**Which biaxial strain in the (001) plane gives SiSe2 (Ibam) the volume per atom we want?**

For SiSe2 (Ibam), which biaxial strain in the (001) plane gives a volume per atom of 26.0 Å³, within 0.2 Å³? I find out by running rev-vdW-DF2 calculations in VASP. You can choose among -3, -1.5, 0, +1.5 and +3 %, since these are the settings at which runs can be done.

I start at 0 % and get 27.7 Å³.

The value so far is too high. Since stretching a crystal usually gives it more volume, I know which side to search on, and I try -3 % next. It gives 26.1 Å³.

This meets the target of 26.0 Å³ within the tolerance, and the search stops.